The aim was to find, among 12 films that contain arsenic, one whose electron affinity is 2.307 eV to within 0.040 eV. I used PBEsol in Quantum ESPRESSO and calculated one candidate at a time.

Values of the mean nearest-neighbour distance from earlier calculations are available for all candidates. They are listed here.

```
candidate          crystal structure                     film  mean nearest-neighbour distance (Å)
ZnSiAsP(010)                      Cc                   11.6 Å                               2.2956
AlInAs2(100)                  Pmn2_1                    6.2 Å                               2.4936
AlGa3As3P(010)                    Cm                    7.9 Å                               2.3897
AlAs(110)                          –  14 Å, As at the surface                               2.4449
InAs(10-10)                 wurtzite                    3.7 Å                               2.5998
In5Sb2As3(100)                 I-4m2                    8.9 Å                               2.6801
K4ZnAs2(11-20)                  R-3m                   11.4 Å                               2.8267
GaIn4SbAs4(11-20)                R3m                    4.3 Å                               2.5583
Al2SbAs(110)                       –   8 Å, Sb at the surface                               2.4783
Al2B3As5(11-20)                  R3m                    5.4 Å                               2.0757
Ga2InAs2P(100)                 I-4m2                    8.1 Å                               2.4310
Ga3AsP2(100)                    Imm2                    7.8 Å                               2.3502
```

For films that contain arsenic, earlier results indicate that a larger mean nearest-neighbour distance mostly goes with a smaller value of electron affinity, and I chose the candidates with this in mind. My first calculation was for ZnSiAsP(010). The result is 4.624 eV. Since the result is too high, the next candidate has a larger mean nearest-neighbour distance. I chose K4ZnAs2(11-20) (2.8267 Å), which gives 2.302 eV. This crystal is the one I was looking for.